## Matching a desired minimum direct gap across crystals of space group P3m1

Calculations with GPAW 26.7.0 at the PBEsol+D3 level were carried out candidate by candidate to find which of 11 crystals of space group P3m1 has a minimum direct gap of 0.46 eV within 0.07 eV. For each candidate, the table below gives the volume per atom obtained in earlier calculations.

\begin{tabular}{lr}
\hline
candidate & volume per atom (Å³) \\
\hline
Al2GaAs2P & 21.8 \\
Al2GaP3 & 20.3 \\
Al2AsP & 21.4 \\
Al2GaAs3 & 22.6 \\
Ga4Se3S & 23.1 \\
CdZnS2 & 21.3 \\
Al3AsP2 & 21.0 \\
Al2GaSb3 & 28.5 \\
In4Se3S & 27.3 \\
Al5GaN6 & 10.7 \\
Al2TeSe & 26.9 \\
\hline
\end{tabular}

In earlier results for crystals of space group P3m1, crystals with a larger volume per atom mostly had a smaller minimum direct gap, which guides the selection here. The first candidate is Al2GaAs2P, with a calculated minimum direct gap of 1.46 eV. Being too high, this led us to a candidate with a larger volume per atom, namely In4Se3S (27.3 Å³), for which the calculation gives 0.47 eV. As this value agrees with 0.46 eV within the tolerance, this is the crystal sought, and the search ends here.